## Tuning the volume per atom of LiSn2BiO6 (R3) through the pressure

The question here is which pressure brings the volume per atom of LiSn2BiO6 (R3) to 12.059 Å³ within 0.030 Å³, and we address it with PET-MAD-S 1.6+D3(BJ) in UPET. Because the runs could be performed only at 0, 2, 4, 6 and 8 GPa, the search for the wanted value is restricted to these settings.

The search opens with a run at 0 GPa, which gives 12.431 Å³. The value so far was too high. Because pressure lowers the volume per atom, the next run used 4 GPa, which gave 12.058 Å³. This meets the target of 12.059 Å³ within the tolerance, and the search stops.